Using PBEsol in Quantum ESPRESSO 7.5, the band gap was computed candidate by candidate to find, among 12 films that contain lithium, one at 2.316 eV within 0.100 eV. The following table lists the candidates together with their mean nearest-neighbour distance, taken from earlier calculations.

| candidate | crystal structure | film | mean nearest-neighbour distance (Å) |
|---|---|---|---|
| CaLi2(100) | I4/mmm | 5.7 Å | 3.215 |
| Li2NbSbO6(010) | Amm2 | 6.6 Å | 1.876 |
| LiYO2(010) | P2_1/c | 15.2 Å | 1.968 |
| Li2ZnCdAg4(110) | – | 9 Å, Zn at the surface | 2.728 |
| Li2TiO3(010) | Immm | 3.9 Å | 1.947 |
| BaLi4P2(110) | I4_1/amd | 6.6 Å | 2.553 |
| Li4MgAg2Pb(110) | – | 9 Å, Mg at the surface | 2.742 |
| Li3Cd(110) | Fm-3m | 7.0 Å | 2.755 |
| Li3In2(10-11) | R-3m | 11.7 Å | 2.854 |
| LiMnPO4(100) | I-4 | 4.8 Å | 1.663 |
| Li4NF(001) | I4_1/a | 7.4 Å | 1.894 |
| Li2Ag2BrCl3(11-20) | R3m | 5.7 Å | 2.402 |

For films that contain lithium, earlier results indicated that the band gap was mostly smaller when the mean nearest-neighbour distance was larger. The choice of candidates followed this trend.

1. The first candidate was Li2ZnCdAg4(110), with a calculated band gap of 0.000 eV.
2. To raise the result, we selected Li2NbSbO6(010), whose mean nearest-neighbour distance of 1.876 Å was smaller, and obtained 2.283 eV.

This crystal was therefore identified as the one sought, and the search ended after two runs.